Which biaxial strain in the (001) plane brings the density of Si2GeSn (P-4m2) to 4.187 g/cm³? We accept results within 0.010 g/cm³. Each run is done with VASP at the PBEsol level. The list of possible settings is fixed: -2, -1, 0, +1 and +2 %. Runs at other settings are not possible.

Starting point: 0 %. This gives 4.281 g/cm³. So far the result is too high. From physics, stretching a crystal usually lowers its density. The next setting is chosen on the side this points to. +1 % gives 4.232 g/cm³. A straight line through the last two runs reaches the target at about +1.9 %. The nearest available setting is +2 %, which gives 4.186 g/cm³. This matches 4.187 g/cm³ within the tolerance. No further runs are needed.